Biaxial strain in the (001) plane as a control of the density in K2TaNbO6 (P4/mmm)

For K2TaNbO6 (P4/mmm), we seek the biaxial strain in the (001) plane giving a density of 5.770 g/cm³, with a tolerance of 0.010 g/cm³, from PBEsol calculations carried out in VASP. Calculations are available only at -1, 0, +1 and +2 %.

At -1 %, the first calculation yields 5.962 g/cm³. It is known that stretching a crystal usually lowers its density. As the result was too high, the search moved to 0 % and obtained 5.864 g/cm³. The linear estimate from the last two runs places the target near +1.0 %. We run at +1 %, the closest available setting, and obtain 5.770 g/cm³. This result lies within the tolerance, which ends the search after three runs.